### The elastic constant C11 of crystals that contain arsenic: a screening for a target value

The search covers 15 crystals that contain arsenic. The target is an elastic constant C11 of 56.6 GPa with a tolerance of 5.0 GPa, and each candidate is calculated singly with MACE-MPA-0 in MACE 0.3.16. Earlier calculations give the mean nearest-neighbour distance of each candidate. The values are listed below.

```
candidate     structure  mean nearest-neighbour distance (Å)
Cs4ZnAsP            R3m                                 3.03
Al5BAs6            P3m1                                 2.38
Al4AsP2N            R3m                                 2.22
MnMoAsP            P3m1                                 2.37
CaInAs         P6_3/mmc                                 3.09
Cu3AsSe4          P-43m                                 2.43
Al4GaSb2As3         R3m                                 2.52
Al2InAsP2          P3m1                                 2.41
BaCoPtAs2         I-4m2                                 2.65
Hg2AsBr            R-3m                                 2.91
Mg3Pd3As4         P-43m                                 2.57
Al4SbAsN2          P3m1                                 2.19
Al4Ga4As3PN4        R3m                                 2.07
GaB2As2P           P3m1                                 2.07
Al2AsP            P-4m2                                 2.41
```

Earlier results for crystals that contain arsenic show that the mean nearest-neighbour distance and the elastic constant C11 mostly move in opposite directions. This trend guides the choice of candidates.

Al4GaSb2As3 is calculated first. The result is 103.1 GPa. Since the result is too high, a candidate with a larger mean nearest-neighbour distance is chosen. BaCoPtAs2 has a mean nearest-neighbour distance of 2.65 Å and gives 112.7 GPa. For BaCoPtAs2, the value moved the wrong way. The mean nearest-neighbour distance alone does not determine the result. Further candidates are examined. Since the result is too high, a candidate with a larger mean nearest-neighbour distance is chosen. Cs4ZnAsP has a mean nearest-neighbour distance of 3.03 Å and gives 20.2 GPa. The last two results define a straight line that meets the target at a mean nearest-neighbour distance near 2.88 Å. The candidate Hg2AsBr, with 2.91 Å, comes closest. The calculation gives 54.6 GPa. It meets the target of 56.6 GPa within the tolerance. The search ends after four runs.